## Finding the pressure that gives Mo4SeS7 (P3m1) a chosen minimum direct gap

The aim here is to find the pressure at which the minimum direct gap of Mo4SeS7 (P3m1) reaches 1.345 eV, to within 0.007 eV. This was done with calculations using optB88-vdW in CP2K. Before these calculations, the structures were relaxed using a different method, PBE+D3(BJ). The calculations were limited to the settings 0, 1, 2, 3 and 4 GPa. Any answer therefore refers to one of these values rather than to a point in between.

A first run was made at 4 GPa, and the result is 1.367 eV. The first run used the setting at one end of the available range, and the value it gave was too high. This meant that only the settings on one side of it were left to try, so the next run used 3 GPa, which gave 1.332 eV. The search found no setting within the tolerance. The results for 3 GPa and 4 GPa, which are neighbours, lie on either side of the target of 1.345 eV. Of these, 3 GPa is closer, with 1.332 eV. By linear interpolation, the target would be reached at about 3.4 GPa.